### Dependence of the lattice parameter a of Al (fcc) on share of Al replaced by In

For Al (fcc), the share of Al replaced by In is sought that gives a lattice parameter a of 4.56 Å, with a tolerance of 0.04 Å. All runs use TPSS in VASP 6.6.1. The protocol allows calculations at 0, 25, 75 and 100 % and at no intermediate or further settings.

An initial run at 25 % returns 4.21 Å. With the result below the target and only one point available, a probe at 0 % follows and yields 4.01 Å. On a linear estimate the target lies at about 69 %. Of the settings available, 75 % is nearest. It gives 4.57 Å. This is within the tolerance, and the search ends.